The question here is at which pressure the volume per atom of AlInAs2 (P-3m1) reaches 24.7 Å³, within 0.1 Å³. Calculations with rVV10 in Quantum ESPRESSO are used to answer it. Calculations are available only at the following settings: 0, 1, 2 and 3 GPa.

The search opens with a run at 0 GPa, which gives 26.4 Å³. The value so far is too high. Since pressure lowers the volume per atom, the next setting to try is 2 GPa, which gives 25.2 Å³. From a linear estimate based on the last two runs, the target should be reached near 2.8 GPa. The closest setting we can use is 3 GPa, and it yields 24.7 Å³. That is close enough to the target of 24.7 Å³, and the search stops.